### Looking through crystals of three elements for a target value of effective hole mass

Goal: among 10 crystals of three elements, find one with an effective hole mass of 0.98 mₑ (tolerance 0.05 mₑ). Each candidate is calculated separately in VASP 6.6.1 at the PBEsol level.

The table below gives the band gap of the candidates as found in earlier calculations.

| candidate | structure | band gap (eV) |
|---|---|---|
| LaY3O6 | R3 | 4.16 |
| Si5PbN8 | R-3m | 0.95 |
| AgSbO2 | C2/m | 1.63 |
| Mg2PCl | P-6m2 | 1.15 |
| TiRhAs | half-Heusler | 0.81 |
| Al5BP6 | P3m1 | 0.79 |
| Na5BrCl4 | R-3m | 4.14 |
| HfTiO4 | P2_12_12 | 2.72 |
| TiSn3O8 | Immm | 1.82 |
| AlInP2 | I-42d | 1.57 |

Among crystals of three elements, a larger band gap mostly goes with a larger effective hole mass, according to earlier results. The choice follows this.

For HfTiO4, taken first, the effective hole mass is 1.98 mₑ. The result is above target. Next comes Al5BP6, whose band gap is smaller at 0.79 eV, and it gives 0.40 mₑ. A straight line through the last two results puts the target at a band gap of about 1.50 eV. Nearest among those left is AlInP2 (1.57 eV), which gives 0.26 mₑ. The result for AlInP2 moved away from the target, against the rule of thumb. So the band gap is not all that counts. To bring the value up, TiSn3O8 is chosen (band gap 1.82 eV, larger). Result: 1.55 mₑ. Linear estimate: target at a band gap near 1.71 eV. Of the remaining candidates, AgSbO2 at 1.63 eV comes closest. Result: 1.00 mₑ. That matches. Search done after five runs.